Choice of pressure for a target mean nearest-neighbour distance in TaNbO5 (I4mm)

The question is which pressure gives TaNbO5 (I4mm) a mean nearest-neighbour distance of 1.896 Å, allowing a deviation of 0.002 Å. I answer it with UPET, at the PET-OMAD-S level. For this question I am restricted to runs at 0, 2, 4, 6 and 8 GPa.

A first calculation at 0 GPa yields 1.906 Å. The value so far is too high. Since pressure usually brings the atoms closer together, I move to 4 GPa, which gives 1.889 Å. A linear estimate from the last two runs puts the target near 2.4 GPa. I run at 2 GPa, the closest available setting, and get 1.897 Å. This result lies close enough to 1.896 Å, and the search ends after three runs.